Tl2Ge2Br3Cl3 (P-4m2): vary pressure until the lattice parameter c is 10.445 Å (tolerance 0.010 Å). Calculated with PBEsol using VASP. Runs are available only at 0, 0.5, 1 and 1.5 GPa.

Start at 0 GPa. Result: 10.524 Å.

Because pressure usually shortens the lattice parameters, a value that is too high calls for a step toward 1 GPa. Run at 1 GPa: 10.414 Å.

A line through the last two results gives about 0.72 GPa. Nearest setting is 0.5 GPa, result 10.466 Å.

Result: no setting qualifies. Closest is 0.5 GPa with 10.466 Å. The target of 10.445 Å lies between the values for 0.5 GPa and 1 GPa, two neighbouring settings, and interpolating linearly between them places it at about 0.70 GPa.